## A crystal with a chosen band gap from among crystals that contain zirconium

This section follows a search among 14 crystals that contain zirconium for a band gap of 3.9 eV, within 0.2 eV, in which the candidates are calculated one at a time with PBEsol in SIESTA. For each of the candidates, the mean nearest-neighbour distance has been determined in previous calculations. The values are as follows.

```
candidate   structure  mean nearest-neighbour distance (Å)
ZrS2         I4_1/amd                                2.526
ZrTiO4          I-4m2                                1.980
ZrHf2GeO8        Pmm2                                2.016
Zr6Ga2Pt        P-62m                                2.819
ZrNiSiGe           Pm                                2.453
ZrHfTi2O8         I-4                                1.897
ZrSO           P4/nmm                                2.361
ZrHfSiO6           P2                                1.771
Zr2Si3C5          R3m                                1.973
Zr2GeSnO8        P2/m                                2.013
ZrNbC            P3m1                                2.223
ZrHf2TiO8          P2                                2.003
ZrTaNbSi6          P2                                2.593
Ba2ZrHfTe6      P-3m1                                3.057
```

Earlier results for crystals that contain zirconium show that those with a larger mean nearest-neighbour distance mostly have a smaller band gap. This guides the choice among the candidates.

Taking ZrNiSiGe as the first candidate, we obtain a band gap of 0.0 eV. This is too low, so a crystal with a smaller mean nearest-neighbour distance comes next: ZrHfSiO6, whose mean nearest-neighbour distance is 1.771 Å. It gives 4.8 eV. On a linear estimate from the last two results, the target corresponds to a mean nearest-neighbour distance of roughly 1.899 Å. The closest remaining candidate is ZrHfTi2O8, at 1.897 Å, which yields 3.1 eV. Taken together, the results so far and the rule that guided the search place the wanted crystal at a mean nearest-neighbour distance between 1.771 Å and 1.897 Å. None of the candidates not yet computed falls within that interval, so the search ends here without a match. The closest result was that of ZrHfTi2O8, at 3.1 eV.